At which share of Ni replaced by Al does the distance to the site's neighbours of MnNi3 (Cu3Au type) reach 2.509 Å, within 0.002 Å? Calculations with PBEsol in VASP answer this. Calculations can be done at 0, 4.17, 8.33 and 16.67 % and at no other setting.

At 8.33 %, the first run gives 2.514 Å. This is too high, and one run does not show which way to go, so a second run is made at 0 %. It gives 2.478 Å. The target lies between the results at 0 % and 8.33 %, so the next run is at 4.17 %, between them. It gives 2.509 Å. This agrees with 2.509 Å to within the tolerance, and the search is complete.